At what thickness of a film with (001) faces does the mean nearest-neighbour distance of Ag (fcc) reach 2.843 Å, to within 0.001 Å? We answer this with calculations using EAM in LAMMPS. The setting cannot be varied freely here, because results can be obtained at 4.1, 6.2, 8.2 and 10.3 Å and at no other values.

Our first run is made at 6.2 Å, and it gives 2.864 Å. That lies too high, but with only one result we cannot yet tell which way to move. A second run at 4.1 Å gives 2.843 Å. The result lies within the tolerance, and the search for 2.843 Å is complete after two runs.